The question is at which pressure the elastic constant C11 of PbF2 (fluorite) comes to 166.2 GPa, within 3.0 GPa. It is settled by PET-OMAD-S calculations run in UPET. Calculations are available at 5, 10, 15 and 20 GPa and at no other settings.

At 20 GPa the result is 190.7 GPa. The first run used an extreme setting and gave a value that is too high, so only settings on one side remain. Next is 15 GPa, which gives 166.6 GPa. Target reached within the tolerance after two runs, so no further runs are needed.